The question was which of 11 crystals of space group R-3 had a minimum direct gap of 5.27 eV, within 0.20 eV. It was answered by HSE06 calculations in the unnamed plane-wave code, one candidate after another. All crystal structures came from an earlier relaxation with PBEsol. The following table lists the mean atomic mass of each candidate, which was known before any calculation.

| candidate | mean atomic mass (u) |
|---|---|
| C | 12.01 |
| AlGaO3 | 28.94 |
| CdWF6 | 51.28 |
| MgGeO3 | 28.99 |
| La2AlGaO6 | 47.05 |
| YCu3Se3 | 73.78 |
| Sc2O3 | 27.58 |
| Al2O3 | 20.39 |
| ZnSnF6 | 37.26 |
| Sr3TeO6 | 48.65 |
| InCuC2O6 | 29.84 |

Among crystals of space group R-3, a higher mean atomic mass mostly went with a smaller minimum direct gap in earlier results, and the search made use of this. Al2O3 was taken as the first candidate. Its minimum direct gap was 7.79 eV. This was too high, so a crystal with a higher mean atomic mass came next: Sr3TeO6, with a mean atomic mass of 48.65 u. It gave 5.52 eV. From the last two results, a straight line pointed to a mean atomic mass of about 51.76 u. The remaining crystal closest to this was CdWF6, with 51.28 u. Its result was 0.87 eV. The search closed without a result. From the values obtained and the rule that guided the choice of candidates, the mean atomic mass sought lay between 48.65 u and 51.28 u. Of the candidates still untried, none fell between these limits. Among the crystals computed, Sr3TeO6 was closest, at 5.52 eV.